Here we search for the biaxial strain in the (10-10) plane that gives B13C2 (R-3m) an in-plane stress of -4.25 GPa, within 0.80 GPa, using r2SCAN in VASP. The choice is limited to -1.5, -0.75, +0.75 and +1.5 %, the only settings at which runs can be made.

At -1.5 %, the first result is -8.49 GPa. So far the result is too low. We know that more stretching needs more tensile stress, so we move to -0.75 % and get -4.18 GPa. That is close enough to -4.25 GPa, so we stop. Between the runs, exactly -4.25 GPa would lie at about -0.762 %, by interpolation.